The shear modulus of crystals that contain palladium and the search for a given value

Among 11 crystals that contain palladium, I looked for one with a shear modulus of 80.67 GPa, within 2.00 GPa, calculating the shear modulus with MACE-MPA-0 in MACE for one candidate at a time.

The following table gives the formation energy of the candidates, taken from earlier calculations.

```
candidate    structure  formation energy (eV/atom)
Co3Ni3Pd2           Pm                      0.0823
PdPt3Te3Se5         R3                     -0.2748
Ni6Pd              R-3                      0.0265
Ag3Pd3Sb2        I-4m2                     -0.2036
FeNiCuPd          Pmm2                      0.0081
Mn2FePd4Pt        Pmm2                     -0.2433
Ni2PdPt            R3m                      0.0255
V6PdSi            Pm-3                     -0.3018
MnFePd5Pt         Pmmm                     -0.2021
Pd4SeO3          I-42m                     -0.4130
Ni3Pd             C2/m                      0.0342
```

To choose the next candidate, I relied on earlier results for crystals that contain palladium: those with a higher formation energy mostly show a higher shear modulus.

The search began with Mn2FePd4Pt, which gave 64.81 GPa. Since this falls short of the target, I turned to a crystal with a higher formation energy, namely Ag3Pd3Sb2 (-0.2036 eV/atom), and obtained 20.80 GPa. The value for Ag3Pd3Sb2 departed from the target rather than approaching it. The formation energy therefore cannot be all that matters, but the search continued. To bring the value up, the next crystal needed a higher formation energy. I took Co3Ni3Pd2, with 0.0823 eV/atom, and the result was 79.89 GPa. This is the crystal sought. The search took three runs in total.